At what biaxial strain in its plane does the mean nearest-neighbour distance of MoTe2 (single layer) reach 2.741 Å, to within 0.002 Å? In this example we answer that question with PET-OMat-S calculations in UPET 0.3.1. We are limited to a fixed set of settings here, namely 0, +1, +2 and +4 %, so no other values can be chosen.

At 0 %, the first run comes out at 2.734 Å. With the value currently too low, we can use the fact that stretching a crystal usually moves its atoms apart. This points us to +2 %, which gives 2.749 Å.

Fitting a straight line to the last two runs puts the target at about +0.9 %. Running at the nearest available setting, +1 %, we obtain 2.741 Å. That is close enough to the target of 2.741 Å, and we can stop.

Here, in order, is the full list of runs that we have just worked through.

```
strain (%),mean nearest-neighbour distance (Å)
0,2.734
2,2.749
1,2.741
```